## Screening crystals of two elements for a wanted value of minimum direct gap

Here I look among 11 crystals of two elements for one with a minimum direct gap of 2.01 eV within 0.06 eV, calculating each candidate in turn with LDA in Quantum ESPRESSO. I did not relax the structures again, as this had been done beforehand with r2SCAN+D3(BJ). Below is the mean atomic mass of every candidate, known before the search.

```
candidate  structure  mean atomic mass (u)
CuI             P3m1                  95.2
AuCl3         P2_1/c                  75.8
ZrSe2      CdI2 type                  83.1
PI3              R-3                 102.9
CF4             C2/c                  17.6
InTe        P6_3/mmc                 121.2
Tl2O            R-3m                 141.6
MoSe2       P6_3/mmc                  84.6
CI4             C2/c                 103.9
MoS2        P6_3/mmc                  53.4
WSe2        P6_3/mmc                 113.9
```

I choose using a trend from earlier results for crystals of two elements: where the mean atomic mass is higher, the minimum direct gap is mostly smaller.

1. First I calculate CF4: 9.25 eV.
2. Too high. I move to a higher mean atomic mass and choose InTe (121.2 u), which gives 0.18 eV.
3. I draw a straight line through the last two results. It meets the target at a mean atomic mass near 100.3 u, so I take PI3, with 102.9 u, and get 2.03 eV.

This crystal is the answer, and I need no further candidates.